For Li2GaRh (F-43m), the biaxial strain in the (001) plane is sought at which the strain normal to the plane comes to 4.4 % within 0.4 %. The runs use PET-OMat-S in UPET. Calculations are available only at the following settings: -3, -1.5, +1.5 and +3 %.

The search begins at +1.5 %, with a result of -1.9 %. The result is too low, and because a crystal that is stretched in a plane usually gets thinner across it, the next setting is -1.5 %. It yields 2.2 %. By a linear estimate, the target lies at about -3.1 %. The next run uses the nearest available setting, -3 %, and gives 4.6 %. The value falls inside the tolerance around the target, 4.4 %, and the search ends.